## Choice of biaxial strain in the (001) plane for a required mean nearest-neighbour distance in NiPd2PtGe4 (Pm)

The mean nearest-neighbour distance of NiPd2PtGe4 (Pm) depends on the biaxial strain in the (001) plane. Target: 2.464 Å, tolerance 0.001 Å. Each run is a PBE calculation in VASP. The calculations cover -2.25, -1.5, -0.75 and 0 %. No other settings are available.

We begin at 0 % and get 2.472 Å. Current result: too high. From physics, stretching a crystal usually moves its atoms apart. So the search moves to -0.75 %. Result: 2.468 Å. A straight line through the last two runs reaches the target at about -1.50 %. The nearest available setting is -1.5 %. It gives 2.464 Å. The result is close enough to 2.464 Å. The search ends here, after three runs.